# Finding a crystal with a target effective electron mass among crystals that contain gallium

The task: find, among 9 crystals that contain gallium, a crystal whose effective electron mass comes within 0.010 mₑ of 0.191 mₑ. SIESTA computes one candidate after the other with PBEsol+D3(BJ). The structures come from an earlier relaxation with PBEsol.

From earlier calculations, the band gap of each candidate is known. The values are as follows.

```
candidate          band gap (eV)
Ga2BP3 (Imm2)              0.693
AlGa2InP4 (Pm)             1.240
Al2GaSbP2 (I-4m2)          0.913
GaAgTe2 (I-42d)            0.379
AlGa2InAs4 (Pm)            0.311
Al3GaInAs5 (Imm2)          1.024
AlGaIn2O6 (R3)             2.098
Al2GaIn2As5 (R3m)          0.326
Ga3AsP2 (Cm)               1.048
```

In earlier results for crystals that contain gallium, candidates whose band gap is larger mostly have an effective electron mass that is larger. This guides which one the search tries.

For Al3GaInAs5, the first candidate, the calculation returns 0.079 mₑ.

Since the value lies below the target, we choose AlGa2InP4 for its larger band gap, 1.240 eV. Its result is 0.158 mₑ.

That is too low, so we pick a crystal with a larger band gap: AlGaIn2O6, with 2.098 eV. It gives 0.226 mₑ.

After three runs, the search ends without a match. The results so far and the rule that guides the search put the band gap of the wanted crystal between 1.240 eV and 2.098 eV, yet none of the untried candidates falls in that range. The closest result belongs to AlGa2InP4, at 0.158 mₑ.